Task: set the pressure so that the lattice parameter a of W3Mo5N8 (P-3m1) is 2.843 Å, within 0.002 Å. Method: r2SCAN. Program: VASP. The choice of setting is limited to 0, 3, 6 and 12 GPa.

The search starts at 12 GPa. The result is 2.820 Å. The value so far is too low. Since pressure usually shortens the lattice parameters, the next setting is 6 GPa. It gives 2.835 Å. A linear estimate from the last two runs gives about 2.8 GPa. The run is made at 3 GPa, the nearest setting. Result: 2.842 Å. The target 2.843 Å is met within the tolerance. The search ends here.